**Searching crystals of space group R-3 for a chosen formation energy**

Which of 11 crystals of space group R-3 gives a formation energy of -1.8219 eV/atom? We accept results within 0.0800 eV/atom. Calculations use PBEsol in Quantum ESPRESSO 7.5, one candidate at a time.

Earlier calculations cover the volume per atom of each candidate. The values are collected in this table.

```
candidate  volume per atom (Å³)
MgGeSe3                    22.2
VInO3                      23.9
TaSn2BiO6                  14.4
InCu6AuS4                  15.8
LaAlO3                     12.3
La3Pt2                     26.7
TaPb2BiO6                  14.9
CaMo6S8                    17.8
LiNbBr6                    27.1
Li2TaAsO6                   9.5
Na2TaNbO6                  11.9
```

Among crystals of space group R-3, a larger volume per atom mostly goes with a higher formation energy. This comes from earlier results. It helps us pick the next candidate.

1. Candidate 1 is LiNbBr6. It gives -1.1782 eV/atom.
2. Since the value is too high, we look for a smaller volume per atom. MgGeSe3 has 22.2 Å³. It gives -0.5160 eV/atom.
3. The result for MgGeSe3 moved away from the target, against the rule of thumb. So the volume per atom is not all that matters. Since the value is too high, we look for a smaller volume per atom. TaSn2BiO6 has 14.4 Å³. It gives -1.7603 eV/atom.

The target is met by TaSn2BiO6, which gives -1.7603 eV/atom, after three runs.